**Minimum direct gap across crystals that contain magnesium: a targeted search**

Among 14 crystals that contain magnesium, one is sought whose minimum direct gap lies within 0.10 eV of 1.39 eV. Each candidate is calculated in turn with PBE in GPAW 26.7.0. The structures used here come from an earlier relaxation carried out with PBEsol. Known mean atomic mass of the candidates:

| candidate | structure | mean atomic mass (u) |
|---|---|---|
| Mg2PBr | P-6m2 | 39.87 |
| Mg3Zn2S5 | Immm | 36.40 |
| MgGeAs2 | Pna2_1 | 61.69 |
| Mg2AlTlI8 | Cmmm | 107.93 |
| MgZnAl4O8 | F-43m | 23.26 |
| MgZnPb3Te5 | Cm | 134.93 |
| Mg4Si2GeSnN8 | P1 | 28.55 |
| MgZnCd2Se4 | P3m1 | 78.80 |
| MgZnO2 | R3m | 30.42 |
| Mg3ZnCd4Te8 | I-4m2 | 100.55 |
| MgTiBi2O6 | R-3 | 58.61 |
| MgGaInSnN4 | Pm | 47.95 |
| Mg2ZnHgTe4 | Cm | 103.12 |
| MgCdTe2 | P-4m2 | 97.98 |

For crystals that contain magnesium, previous results show that the minimum direct gap is mostly smaller where the mean atomic mass is higher. The next candidate is chosen with this in mind.

Candidate 1: MgZnO2. Result: 1.71 eV.

Since the value lies above the target, Mg2PBr is chosen for its higher mean atomic mass of 39.87 u. Its result is 0.74 eV.

On a linear estimate the target corresponds to a mean atomic mass of about 33.54 u. Among those left, Mg3Zn2S5 lies closest with 36.40 u. Its result is 1.37 eV.

This crystal meets the target of 1.39 eV, which concludes the search after three runs.